For LaBr3 (P6_3/m), the pressure is varied until the minimum direct gap equals 3.154 eV within 0.005 eV. Each run is an AM05 calculation in SIESTA 5.4.2. Structural relaxation was done separately, with r2SCAN, prior to these calculations. The accessible settings are limited to 0, 1, 2 and 3 GPa.

Starting at 0 GPa, the calculation gives 3.108 eV. The extreme setting used first gave a value below the target, so the search continues on one side only, with 1 GPa. The result is 3.156 eV. This is within tolerance of the target, and the search ends.